**Finding the pressure at which BaSnSO2 (P4/mmm) reaches a wanted lattice parameter a**

The task is to find the pressure that brings the lattice parameter a of BaSnSO2 (P4/mmm) to 4.2688 Å within 0.0050 Å. I use PBE+D3 in CP2K for each run. For the calculations, I am limited to 0, 2, 4 and 8 GPa.

Starting at 0 GPa, I get 4.2859 Å.

So far the value is too high. From physics, pressure usually shortens the lattice parameters. I therefore continue with 2 GPa, and the result is 4.2589 Å. Since 0 GPa and 2 GPa are adjacent settings whose results straddle the target of 4.2688 Å, and both fall outside the tolerance, no setting succeeds. I report 2 GPa as the closest, with 4.2589 Å, and an interpolated estimate of about 1.3 GPa.